To find out which pressure gives La2AlAs3 (P-6m2) a lattice parameter c of 10.545 Å, within 0.003 Å, we carry out a series of PBEsol calculations in VASP. Calculations are available only at the following settings: 0, 0.5, 1, 1.5 and 2 GPa.

The search opens with a run at 0 GPa, which gives 10.569 Å. The value so far is too high. Since pressure usually shortens the lattice parameters, the next setting to try is 1 GPa, which gives 10.535 Å. A linear estimate from the last two points puts the target near 0.71 GPa, so we run at 0.5 GPa, the closest setting, and obtain 10.551 Å. Between 0.5 GPa and 1 GPa the result passes through 10.545 Å, but no available setting lies close enough to it. The best we can offer is 0.5 GPa, which gives 10.551 Å. If the results change linearly between the two settings, the target would be met at about 0.69 GPa.